This section determines, by PET-OMat-S calculations in UPET, the biaxial strain in the (001) plane that brings the volume per atom of NiPdPt2Si4 (Pm) to 14.63 Å³ with a tolerance of 0.02 Å³. The set of permitted settings is limited to -1, 0, +1 and +2 %, and any run must use one of these.

At 0 %, the starting point, the result is 14.48 Å³. The value so far is too low. Since stretching a crystal usually gives it more volume, the next setting lies on the side this indicates, and +1 % gives 14.62 Å³. This is within tolerance of the target, so the search ends here.